Determination of the share of P replaced by As that yields a prescribed volume per atom in Al3Ga2InP6 (Cm)

The share of P replaced by As at which the volume per atom of Al3Ga2InP6 (Cm) reaches 23.07 Å³, within 0.10 Å³, is sought here by calculations with PBEsol in the unnamed code. The settings considered here are restricted to 0, 33.3, 66.7, 83.3 and 100 %.

The search is begun at 0 %, where 21.07 Å³ is found. The first calculation used the setting at one end of the range and gave a value below the target. The search was accordingly restricted to the remaining side, where 33.3 % yielded 21.84 Å³. From a straight line through the two most recent results, the target is expected at about 86 %. The run is made at 83.3 %, the nearest available setting, and gives 23.13 Å³. The result is therefore sufficiently close to the target of 23.07 Å³, and no further runs were needed.